### Picking a crystal by its electron affinity from films with (11-20) faces

Using PBE in VASP, I calculate the electron affinity of 12 films with (11-20) faces one by one until one comes to 4.027 eV, within 0.040 eV. All calculations start from structures relaxed with another method, PBEsol.

From earlier calculations I already know the band gap of every candidate:

```
candidate           crystal structure                    film  band gap (eV)
AlIn4As2P3(11-20)                 R3m                   8.3 Å           1.29
Zn2Cd3Se2S3(11-20)                R3m                   6.1 Å           1.85
GaIn2As3(11-20)                  P3m1                   8.4 Å           0.98
SnGeSiC(11-20)                    R3m                   3.7 Å           0.85
Mg2Zn2TeSe3(11-20)                  –  8 Å, Te at the surface           2.22
Si3Sn(11-20)                      R3m         6.0 Å, H-capped           1.46
ZnSiN2(11-20)                    R-3m                   7.1 Å           0.23
ZnHg4Se5(11-20)                   R3m                   4.3 Å           1.31
Be3CdSeS3(11-20)                  R3m                   9.0 Å           1.75
Si3Ge2C(11-20)                   P3m1                   3.6 Å           0.53
AlBN2(11-20)                     P3m1                   4.3 Å           1.85
GaInSb2(11-20)                    R3m                  11.2 Å           0.52
```

For films with (11-20) faces, a larger band gap has mostly gone with a smaller electron affinity in earlier results, and this guides my choice.

The first candidate is AlIn4As2P3(11-20), and its electron affinity comes out as 3.900 eV. This is too low, so I take a crystal with a smaller band gap next: GaIn2As3(11-20), whose band gap is 0.98 eV. It gives 3.936 eV. The result is below the target. I therefore choose Si3Ge2C(11-20), with a smaller band gap of 0.53 eV, and get 4.348 eV. I draw a straight line through the last two points and read off a band gap of about 0.88 eV. Among those left, SnGeSiC(11-20) (0.85 eV) is nearest, and I get 4.040 eV. This is the crystal I was looking for, so the search ends after four runs.